For SnSiO4 (Pc), the task is to find the biaxial strain in the (001) plane at which the band gap equals 4.240 eV to within 0.020 eV. The runs below are HSE06@PBE calculations done in GPAW 26.7.0. Note the two steps: the structures were relaxed with r2SCAN, and the properties were calculated afterwards with a different method. Calculations are available at -2, -1, 0, +1 and +2 % and at no other settings.

As a starting point, we take 0 %. The result is 4.417 eV. This is too high, and a single run does not show which way to go. So a second run is made at -2 %. It gives 4.550 eV. If we draw a straight line through the last two results, it meets the target at roughly +2.7 %. We use the closest setting, +2 %, and obtain 4.245 eV. This is within the tolerance, so the search ends after three runs.